For TiGa (P4/mmm), we look for the biaxial strain in the (001) plane that gives an in-plane stress of 3.34 GPa within 0.40 GPa. Each run is a calculation with PBE in CP2K. Only the settings -2.4, -1.2, +1.2 and +2.4 % can be used in the calculations.

A first calculation is made at +1.2 %. The result is 1.97 GPa.

It is known that more stretching needs more tensile stress. With the present value too low, the search therefore continues with +2.4 %, and the result is 3.60 GPa. Since this is within the tolerance, the search is complete.